## Finding the share of Sb replaced by P that gives AlGa5Sb6 (Cm) the wanted bulk modulus

At which share of Sb replaced by P does the bulk modulus of AlGa5Sb6 (Cm) come to 62.27 GPa, within 1.00 GPa? Calculations with PET-MAD-S 1.6 in UPET 0.3.1 answer this. Only the settings 0, 16.7, 50 and 83.3 % can be used for the calculations.

At 83.3 %, the first calculation gives 72.35 GPa.

The starting setting sat at the edge of what is available, and the value it produced is too high. That leaves only settings on one side. Running 50 % next gives 61.80 GPa.

With this result inside the tolerance, the search for 62.27 GPa is complete after two runs.